The biaxial strain in the (001) plane is sought at which the minimum direct gap of CaClF (P4/nmm) reaches 5.932 eV, within 0.008 eV. This is answered by calculations with optB88-vdW in SIESTA. The runs are limited to -3, -1.5, 0, +1.5 and +3 %.

At -3 %, a first value of 5.769 eV is obtained. Too low a value was returned by the first run. That run had been made at an extreme setting. For this reason the remaining candidates all lie on one side, and -1.5 % is taken next. The result is 5.812 eV.

A straight line through the last two results points to about +2.7 %. The closest available setting, +3 %, gives 5.933 eV. The target of 5.932 eV is therefore reached within the tolerance. The search stops here.